The aim is to find the biaxial strain in the (010) plane that gives NbVO4 (Cmmm) a maximum atomic spin moment of 1.510 μB, to within 0.005 μB. We run calculations with PBE+rVV10L in VASP to find it. The structures used here come from an earlier relaxation with PBEsol. The runs are limited to 0, +1, +2 and +3 %.

We begin with a run at 0 %. It gives 1.477 μB. The search started at one end of the range, and the result was too low. That leaves only the settings on one side. I chose +2 % for the next run. The result was 1.548 μB.

A straight line through the last two runs reaches the target at about +0.9 %. The nearest setting we can use is +1 %. It gives 1.513 μB. So the target of 1.510 μB is met within the tolerance. It took three runs.